Using PBE in SIESTA, I searched for the strain along [001] under uniaxial stress at which the mean nearest-neighbour distance of BaGe (Cmcm) equals 3.106 Å, within a tolerance of 0.002 Å. Only the settings -2, -1, 0, +1 and +2 % can be run, and no values in between.

The calculation at -2 %, the first of the series, gave 3.068 Å.

It is known that stretching a crystal usually moves its atoms apart. As the value was too low, the next run used -1 %, and the result was 3.080 Å.

The last two runs, joined by a straight line, suggest about +1.2 %. At +1 %, the nearest setting available, the result was 3.105 Å.

As this is within the tolerance, no further runs were needed. The search took three runs in total.

Below is a table of all the runs mentioned, kept in their original order.

| strain (%) | mean nearest-neighbour distance (Å) |
|---|---|
| -2 | 3.068 |
| -1 | 3.080 |
| 1 | 3.105 |